**The strain along [11-20] under uniaxial stress that gives Bi2Te2Se (R-3m) a chosen minimum direct gap**

At which strain along [11-20] under uniaxial stress does the minimum direct gap of Bi2Te2Se (R-3m) come to 0.47 eV, within 0.01 eV? Calculations with r2SCAN+D3(BJ) in the unnamed code answer this. Runs are possible at 0, +1.5, +3 and +4.5 % only.

The initial setting is 0 %, and the result is 0.55 eV. The first result, from a setting at the end of the range, lies above the target. The remaining settings all lie on one side, and the search picks +3 % from them. This run returns 0.38 eV. By a linear estimate from the last two runs, the target lies at about +1.4 %. At the nearest setting, +1.5 %, the result is 0.47 eV. The value falls within the tolerance of the target, which ends the search.